To find a formation energy of -1.2403 eV/atom within 0.0600 eV/atom among 14 crystals that contain boron, the candidates are calculated one by one with PBE+D3(BJ) in GPAW 26.7.0. The table below lists the volume per atom of every candidate, taken from earlier calculations.

```
candidate   structure  volume per atom (Å³)
BPTe4            I222                 27.74
BN           wurtzite                  5.88
AlB5PN5            Cm                 11.81
Al3B3As2N4       P3m1                 12.64
InB5P6           Amm2                 16.84
AlB5N6            R32                  9.42
B2SbP            P3m1                 14.46
AlB3Sb4         P-6m2                 21.10
Ba3B         P6_3/mcm                 46.47
AlBSbAs          Pmm2                 20.49
MgB2Br8         P-3m1                 30.29
B7SbP8          P-6m2                 15.96
B4AsN3          P-6m2                 11.32
AlB7P2N6           Pm                 11.65
```

Earlier results for crystals that contain boron show that those with a larger volume per atom mostly have a higher formation energy. This guides the choice of candidates.

Starting with AlB7P2N6, the formation energy is found to be -0.6115 eV/atom.

This result is too high, so the next candidate has a smaller volume per atom: BN, with 5.88 Å³. It gives -1.2617 eV/atom.

This crystal matches the target -1.2403 eV/atom, so the search stops here after two runs.